The question addressed here was at which shear strain between [100] and [001] the mean nearest-neighbour distance of Al2NiRu (P4/mmm) would equal 2.534 Å to within 0.002 Å. It was answered with PBE calculations in CP2K 2026.2. The grid of settings comprised 0, +1.5, +3 and +4.5 % only.

At 0 %, the initial calculation yielded 2.563 Å. A value that was too high came from the first run, which used an extreme setting. The remaining settings all lay on one side, so +1.5 % was taken next, with a result of 2.549 Å. According to a linear estimate based on the last two runs, the target lay at about +3.1 %. The next run was therefore made at +3 %, giving 2.534 Å. With 2.534 Å at +3 %, the target was reached after three runs.

All runs described above are listed in the table below in the order in which they were performed.

```
strain (%)  mean nearest-neighbour distance (Å)
0                                         2.563
1.5                                       2.549
3                                         2.534
```